The density of states near the Fermi level of crystals of space group Pm: looking for a target value

The target is a density of states near the Fermi level of 0.38 states/eV per atom, within 0.01 states/eV per atom, among 12 crystals of space group Pm. Calculations with PBE+D3(BJ) in VASP 6.6.1 were done for one candidate at a time. For each of the candidates, the volume per atom is known from previous calculations. These values are given below.

\begin{tabular}{lr}
\hline
candidate & volume per atom (Å³) \\
\hline
TaMoSe2S2 & 18.98 \\
TaPtAs2Br2 & 22.31 \\
HfPdTe2Se2 & 23.95 \\
HfSnP2I2 & 27.58 \\
HfSnP2Cl2 & 21.84 \\
HfVSe3S & 20.81 \\
VSnSe3S & 21.93 \\
ZrTiTe2Se2 & 24.70 \\
HfSnP2Br2 & 24.55 \\
ZrHfTe3Se3 & 25.78 \\
GaSbTeSe2 & 25.37 \\
TiSnP2I2 & 25.61 \\
\hline
\end{tabular}

Among crystals of space group Pm, previous results show that the density of states near the Fermi level is mostly lower where the volume per atom is larger, so the choice was guided by the volume per atom. For the first candidate, VSnSe3S, the density of states near the Fermi level is 0.50 states/eV per atom. The value is above the target, so the next candidate has a larger volume per atom. This is GaSbTeSe2 (25.37 Å³), which gives 0.32 states/eV per atom. Based on a straight line through the last two results, the volume per atom needed is about 24.22 Å³. The closest remaining candidate is HfPdTe2Se2 (23.95 Å³), giving 0.33 states/eV per atom. Since the result is too low, I moved to TaPtAs2Br2, whose volume per atom is smaller at 22.31 Å³, and this gives 0.38 states/eV per atom. This lies close enough to the target of 0.38 states/eV per atom, so the search ended with this crystal after four runs.